ScGe (Cmcm): finding the biaxial strain in the (100) plane that gives the wanted volume per atom

Aim: find the biaxial strain in the (100) plane at which ScGe (Cmcm) has a volume per atom of 18.363 Å³, within 0.020 Å³. The runs use PBEsol in GPAW. Runs can only be done at -1, -0.5, 0, +0.5 and +1 %. Nothing in between is available.

The first run, at 0 %, gives 18.587 Å³. Because stretching a crystal usually gives it more volume, and the current value is too high, -1 % is the setting to try next. It gives 18.354 Å³.

That is within the tolerance of the target, so the search stops here after two runs. If one interpolates between the runs, the setting for exactly 18.363 Å³ comes out near -0.961 %.